The task is to find, among 12 crystals of space group P6_3mc, a crystal whose density is 3.079 g/cm³, allowing a deviation of 0.200 g/cm³. We calculate the candidates one after another with LDA in SIESTA. For every candidate the mean atomic mass is already known, as listed in the following table.

| candidate | mean atomic mass (u) |
|---|---|
| MgZnSe2 | 62 |
| SnC | 65 |
| WTeSe | 130 |
| MgTe | 76 |
| Li2SeS | 31 |
| CdPbSe2 | 119 |
| NbSeS | 68 |
| MoTeSe | 101 |
| CdZnS2 | 60 |
| CuTeCN | 54 |
| TaAlMoC | 79 |
| GaInSe2 | 86 |

Within crystals of space group P6_3mc, earlier results show that the density is mostly higher when the mean atomic mass is higher. This observation guides the choice that follows.

A first calculation is made for MgZnSe2. The result is 4.279 g/cm³. The result lies above the target. We therefore turn to CdZnS2, which has a lower mean atomic mass of 60 u, and obtain 4.685 g/cm³. The value for CdZnS2 lies further from the target than before, so the mean atomic mass cannot be the only consideration. We nevertheless continue with the search. We are above the target, so we look for a lower mean atomic mass. The choice falls on Li2SeS, with 31 u, which gives 3.075 g/cm³. Since the value lies within the tolerance, this is the crystal we set out to find. In total the search required three runs.